The goal is a volume per atom of 28.33 Å³ for Ge4Se7S (C2), within 0.03 Å³. We vary the biaxial strain in the (010) plane and calculate with r2SCAN in the unnamed code. Calculations are available only at 0, +0.5, +1 and +1.5 %.

We start at 0 %. This gives 27.72 Å³. The current result is too low. It is known that stretching a crystal usually gives it more volume. The search therefore moves to +0.5 %, which gives 27.93 Å³.

A straight line through the last two runs reaches the target at about +1.45 %. The nearest available setting is +1.5 %. It gives 28.33 Å³. The result lies within the tolerance. The search ends after three runs.